The strain along [010] under uniaxial stress that gives Ta2PdS6 (C2/m) a chosen volume per atom

The volume per atom of Ta2PdS6 (C2/m) should come to 18.49 Å³, within 0.03 Å³. The strain along [010] under uniaxial stress that achieves this is sought with PBE+D3(BJ) in VASP. Runs are possible only at -1.5, 0, +1.5 and +3 %.

At 0 %, the first result is 18.66 Å³. So far the result is too high, and stretching a crystal usually gives it more volume. That points to −1.5 %, which gives 18.49 Å³. This lies within the tolerance. Done in two runs.